We have 9 crystals that contain aluminium. We want one whose effective electron mass is 0.11 mₑ, give or take 0.02 mₑ. The effective electron mass comes from GLLB-SC calculations in GPAW 26.7.0, one crystal after another. These calculations start from structures relaxed with PBEsol.

The table lists the band gap for each candidate. These values come from earlier calculations.

<table>
<tr><th>candidate</th><th>structure</th><th>band gap (eV)</th></tr>
<tr><td>Al2GaAs3</td><td>P3m1</td><td>1.9</td></tr>
<tr><td>AlBN2</td><td>R3m</td><td>5.4</td></tr>
<tr><td>ScAlGa2O6</td><td>R3</td><td>6.9</td></tr>
<tr><td>AlPO4</td><td>P3_121</td><td>9.8</td></tr>
<tr><td>CaHfAl2O6</td><td>Imm2</td><td>7.2</td></tr>
<tr><td>ScAlN2</td><td>P3m1</td><td>5.6</td></tr>
<tr><td>GaAl3As4</td><td>P-43m</td><td>1.9</td></tr>
<tr><td>AlGa5N6</td><td>P3m1</td><td>3.6</td></tr>
<tr><td>AlInS3</td><td>R3c</td><td>3.3</td></tr>
</table>

Earlier results for crystals that contain aluminium give a useful rule. A larger band gap mostly comes with a larger effective electron mass. So the band gap guides the choice.

1. First candidate: AlGa5N6. Result: 0.22 mₑ.
2. Above the target. Next candidate: Al2GaAs3, with a smaller band gap of 1.9 eV. Result: 0.10 mₑ.

This is the crystal we wanted. It took two runs.